Which of 8 crystals that contain oxygen had a density of 5.5 g/cm³, to within 0.1 g/cm³, was determined by calculating one candidate at a time with PBEsol in Quantum ESPRESSO 7.5. For all candidates, the mean atomic mass had been known in advance:

```
candidate    structure  mean atomic mass (u)
LaNbO4            P2/c                  49.3
Co2SiO4         spinel                  30.0
Li3AlGa2SO5         P1                  24.9
CdO           P4_2/mnm                  64.2
Y2TiSnO6           R32                  44.0
CuPdO2            R-3m                  50.5
Rb2TaNbO6       P4/mmm                  54.1
LaScBe2O5           Cc                  31.3
```

The choice of candidates followed earlier results for crystals that contain oxygen, in which a higher mean atomic mass mostly came with a higher density. First, Y2TiSnO6 was calculated, giving 5.1 g/cm³. This was too low, so a crystal with a higher mean atomic mass came next: CuPdO2, with 50.5 u. It gave 7.7 g/cm³. A straight line through the last two results put the target at a mean atomic mass of about 45.0 u. Of the remaining candidates, LaNbO4 (49.3 u) came nearest and gave 6.1 g/cm³. After three runs, the search was closed with no crystal found. The guiding rule and the earlier results placed the mean atomic mass of the wanted crystal between 44.0 u and 49.3 u. No candidate left to try lay in this interval. The nearest value obtained was 5.1 g/cm³, for Y2TiSnO6.